Screening crystals that contain molybdenum by Fermi velocity

In this exercise, the Fermi velocity of 13 crystals that contain molybdenum is calculated one candidate at a time, using r2SCAN in VASP 6.6.1, until one comes within 0.20 ×10⁵ m/s of 7.48 ×10⁵ m/s. Structural relaxation was done beforehand, with PBE. We already know the mean atomic mass of all the candidates. The values are listed below.

| candidate | mean atomic mass (u) |
|---|---|
| HfMoP2 (P-3m1) | 84.1 |
| CoMoSi (half-Heusler) | 61.0 |
| WMo2 (I4/mmm) | 125.2 |
| WMo (Cmmm) | 139.9 |
| WMo (R-3m) | 139.9 |
| ReMo (CsCl type) | 141.1 |
| IrMo (R-3m) | 144.1 |
| CrMo2 (I4/mmm) | 81.3 |
| W3Mo (P2/m) | 161.9 |
| NbMo3 (Cmmm) | 95.2 |
| MoP (WC type) | 63.5 |
| AlMo2 (fluorite) | 73.0 |
| CrMoC2 (R-3m) | 43.0 |

Earlier results for crystals that contain molybdenum show that those with a higher mean atomic mass mostly have a higher Fermi velocity, and we use this to guide the choice.

For CrMoC2, the first candidate, the calculated Fermi velocity is 3.86 ×10⁵ m/s.

This is too low, so the next candidate should have a higher mean atomic mass: WMo2, with 125.2 u. It gives 7.37 ×10⁵ m/s.

This crystal meets the requirement, so no further candidates need to be checked.